# How the biaxial strain in the (0001) plane controls the minimum direct gap of ZrSiC2 (P6_3mc)

The target is a minimum direct gap of 1.604 eV for ZrSiC2 (P6_3mc), with a tolerance of 0.010 eV. The setting to be varied is the biaxial strain in the (0001) plane. All runs use HSEsol in VASP 6.6.1. Each structure had first been relaxed with a different method, PBEsol. Only the settings -2.4, -1.2, 0, +1.2 and +2.4 % can be computed. Values between them are not available.

The first setting is 0 %. It gives 1.536 eV. This is too low. One run does not show which way to go. A second run is therefore made at −2.4 %. It gives 1.443 eV. A straight line through the last two runs reaches the target at about +1.8 %. The nearest available setting is +1.2 %. It gives 1.599 eV. This is within the tolerance. No further run is needed.